### Adjustment of strain along [111] under uniaxial stress to reach the required mean nearest-neighbour distance of ZrN (rock salt)

At which strain along [111] under uniaxial stress does the mean nearest-neighbour distance of ZrN (rock salt) come to 2.2975 Å, within 0.0005 Å? PET-OMat-S calculations in UPET 0.3.1 were used to find out. The available runs covered 0, +1, +2 and +3 %, and nothing in between or beyond.

The first run, at +1 %, gave 2.3008 Å.
The last result was too high. The next setting, 0 %, was chosen on the side indicated by the fact that stretching a crystal usually moves its atoms apart. It gave 2.2978 Å.
The result met the target of 2.2975 Å within the tolerance, so no further runs were made.